The task is to find the biaxial strain in the (110) plane at which the mean nearest-neighbour distance of MnGa4 (Im-3m) reaches 2.419 Å, within 0.002 Å. This is determined by calculations with r2SCAN in the unnamed code. Runs are limited to -1, 0, +1 and +2 %.

At 0 %, the calculated value is 2.402 Å. Stretching a crystal usually moves its atoms apart, and the value so far is too low. The next run accordingly uses +1 % and yields 2.411 Å. A linear estimate from the last two points puts the target near +1.9 %. The run at +2 %, the closest available setting, gives 2.420 Å. The result is within the tolerance, so no further runs are needed. Total: three runs.